The task is to find a crystal with a mean nearest-neighbour distance of 2.385 Å, within 0.030 Å, among 11 crystals that contain zinc. Calculations run one by one with PET-MAD-S 1.6 in UPET.

The table lists the mean atomic mass of all candidates, known beforehand.

| candidate | structure | mean atomic mass (u) |
|---|---|---|
| Zn2Au | antifluorite | 109 |
| ZnCl2 | Pnnm | 45 |
| Sr2ZnMoO6 | Fm-3m | 43 |
| ZnCdHgTe3 | P1 | 127 |
| ZnCd2Se3 | P3m1 | 88 |
| MgZnO2 | Pm | 30 |
| Zn3Se2S | P-3m1 | 64 |
| Mg3ZnO4 | P-43m | 25 |
| ZnCd3TeSe2S | Pm | 90 |
| Zn5Sn | R32 | 74 |
| MgZn3S4 | Amm2 | 44 |

Earlier results for crystals that contain zinc show a trend. Those with a higher mean atomic mass mostly have a larger mean nearest-neighbour distance. This guides the choice of the next candidate. The first candidate is MgZnO2. Its mean nearest-neighbour distance comes out as 1.966 Å. The value is too low, so the search moves to a higher mean atomic mass. ZnCd2Se3 has 88 u, and its result is 2.552 Å. The two latest results on a straight line point to a mean atomic mass near 71 u. Of the remaining crystals, Zn5Sn is closest, with 74 u. It gives 2.616 Å. The rule of thumb fails for Zn5Sn. Other factors besides the mean atomic mass matter. The search continues. Since the value is above the target, I choose ZnCl2, whose mean atomic mass is lower at 45 u. Its result is 2.393 Å. This is the crystal that was looked for. The search ends here.